The question is which of 15 crystals that contain vanadium has an elastic constant C44 of 193 GPa, within 9 GPa. The elastic constant C44 is calculated with PBEsol in Quantum ESPRESSO 7.5, one candidate at a time.

Each candidate has a known formation energy from previous calculations. The table shows these values.

| candidate | formation energy (eV/atom) |
|---|---|
| VRe (CsCl type) | −0.355 |
| TiVN (P4/nmm) | −1.357 |
| NbV2W (Heusler) | −0.014 |
| VH2 (fluorite) | −0.326 |
| TaV2N3 (P-6m2) | −1.334 |
| VP (NiAs type) | −0.924 |
| TaV2N3 (R32) | −1.367 |
| HfVGe2 (P4/mmm) | −0.191 |
| Ti2VC3 (I4/mmm) | −0.787 |
| VAl3 (I4/mmm) | −0.288 |
| V4C3N (Pm-3m) | −0.708 |
| VRu (CsCl type) | −0.219 |
| YVO4 (I4_1/amd) | −3.117 |
| ZrV2Co2 (I4/mmm) | 0.063 |
| ZrVC2 (P4/mmm) | −0.511 |

Among crystals that contain vanadium, a higher formation energy usually goes with a lower elastic constant C44. The search uses this to pick the next candidate.

The first candidate is TaV2N3 (R32). Its elastic constant C44 comes out as 262 GPa. The last result is too high. A higher formation energy should help, so V4C3N (−0.708 eV/atom) is calculated. It gives 191 GPa. The search ends with V4C3N, at 191 GPa. It took two runs.